To identify which of 10 crystals of space group Pmm2 that contain phosphorus has a band gap of 0.89 eV within 0.04 eV, we compute the band gap of individual candidates sequentially with LDA in FLEUR MaX-R8.1. Prior to these calculations, all structures had been relaxed using PBEsol. The table below lists the previously known mean atomic mass of each candidate.

<table>
<tr><th>candidate</th><th>mean atomic mass (u)</th></tr>
<tr><td>AlInAsP</td><td>62</td></tr>
<tr><td>Ga4SbAsP2</td><td>67</td></tr>
<tr><td>Al4As3P</td><td>45</td></tr>
<tr><td>In6As4PN</td><td>86</td></tr>
<tr><td>SrCaPI</td><td>71</td></tr>
<tr><td>Al4SbAsP2</td><td>46</td></tr>
<tr><td>GaAuAsP</td><td>93</td></tr>
<tr><td>Cu3BiP</td><td>86</td></tr>
<tr><td>In4SbAsP2</td><td>90</td></tr>
<tr><td>Ga4As3P</td><td>67</td></tr>
</table>

For crystals of space group Pmm2 that contain phosphorus, prior data suggest that the mean atomic mass and the band gap move in opposite directions: a higher mean atomic mass mostly coincides with a smaller band gap. This relation is used to guide the search.

The initial candidate, SrCaPI, returns a band gap of 0.57 eV. With the result too low, AlInAsP is selected for its lower mean atomic mass (62 u). Its calculated value is 0.91 eV. Accordingly, this is the crystal in question, and the search ends here.